Data on Al2Ga2Se3S (P3m1): pressure and the resulting lattice parameter c

The aim is to find the pressure at which the lattice parameter c of Al2Ga2Se3S (P3m1) reaches 31.0165 Å, to within 0.1000 Å. The lattice parameter c is calculated with PBE+D3(BJ) in ABINIT. Calculations are available only at the following settings: 0, 1.5, 3 and 6 GPa.

The first setting tried is 3 GPa, and the value there is 30.5865 Å.

The next run uses 0 GPa and gives 31.9061 Å. This choice follows from the value so far being too low, since pressure usually shortens the lattice parameters.

On a straight line through the two latest runs, the target falls at about 2.0 GPa. At 1.5 GPa, the nearest setting, the value is 31.0824 Å.

As this falls within the tolerance, the search is complete.

The complete record of these runs follows, arranged in the order in which they were performed.

```
pressure (GPa),c (Å)
3,30.5865
0,31.9061
1.5,31.0824
```